We searched for the share of S replaced by Se that brings the lattice parameter b of ZrS2 (P2_1/c) to 6.522 Å within 0.020 Å, calculating each setting with r2SCAN in the unnamed plane-wave code. The available runs are restricted to 0, 37.5, 62.5, 75 and 100 %, and intermediate settings were not computed.

The search began at 100 %, where the value is 6.720 Å. With the first run at an extreme setting giving too high a value, there was only one way to go, and 75 % was run next, giving 6.658 Å.

A straight line through the last two runs reaches the target at about 20 %. The nearest available setting is 37.5 %, which gives 6.527 Å. This is within the tolerance, which ends the search after three runs.